Si (diamond): search over strain along [111] under uniaxial stress for a target mean nearest-neighbour distance

Goal: a mean nearest-neighbour distance of 2.3468 Å for Si (diamond), within 0.0008 Å, by tuning the strain along [111] under uniaxial stress. Calculations: PBE+D2 in ABINIT. I can only run the calculations at -1.6, -0.8, 0, +0.8 and +1.6 %.

At 0 % the result is 2.3434 Å. So far the result is too low. I know that stretching a crystal usually moves its atoms apart, so the next setting to try was +1.6 %. It gave 2.3472 Å. This is within tolerance, so the search ends after two runs. Between the runs, an interpolation puts exactly 2.3468 Å at about +1.432 %.